My target is a density of 8.52 g/cm³ for Ta3O7F (Cmmm), with a tolerance of 0.02 g/cm³. I vary the pressure and calculate each setting with PBEsol in the unnamed plane-wave code. Runs are possible only at -2, -1, 0, 1.8, 4.2, 9, 18, 30, 45 and 60 GPa, so the answer has to come from these settings.

At 0 GPa I get 8.46 g/cm³.

The value so far was too low. Since pressure raises the density, I moved to 1.8 GPa, on the side this points to, and obtained 8.52 g/cm³. That is close enough to the target of 8.52 g/cm³, and the search ends here.